PET-MAD-S 1.6 calculations in UPET 0.3.1 are used to identify, among 8 films that contain selenium, a crystal whose surface energy equals 0.192 J/m² within 0.020 J/m². One candidate is calculated at a time.

Earlier calculations provide the mean nearest-neighbour distance of every candidate, and these values are collected below.

| candidate | crystal structure | film | mean nearest-neighbour distance (Å) |
|---|---|---|---|
| CoPdSeO(11-20) | R3m | 7.9 Å | 2.009 |
| Cd2TeSe(11-20) | P3m1 | 4.5 Å | 2.635 |
| Zn5Se2S3(11-20) | R3m | 3.8 Å | 2.284 |
| AlAgSe2(110) | I-42d | 8.5 Å | 2.411 |
| SnPb4SeS4(100) | I4mm | 4.3 Å | 2.718 |
| Bi2SeO2(100) | I4/mmm | 5.9 Å | 2.393 |
| Pb5SeS4(100) | C2/m | 18.5 Å | 2.816 |
| AlAgSeS(010) | Cc | 12.5 Å | 2.356 |

For films that contain selenium, it is known from earlier results that the surface energy is mostly lower where the mean nearest-neighbour distance is larger. This relation is applied when candidates are chosen. Calculation of the first candidate, Zn5Se2S3(11-20), gives 0.389 J/m². The result lies above the target, and the next candidate is therefore AlAgSe2(110), whose mean nearest-neighbour distance is larger at 2.411 Å. A value of 0.430 J/m² is obtained. For AlAgSe2(110), the deviation from the target increases rather than decreases, which shows that the mean nearest-neighbour distance is not all that matters. The search proceeds. A larger mean nearest-neighbour distance is sought next because the value is too high, and SnPb4SeS4(100), with a mean nearest-neighbour distance of 2.718 Å, gives 0.185 J/m². This crystal is therefore the one sought, and the search was ended after three runs.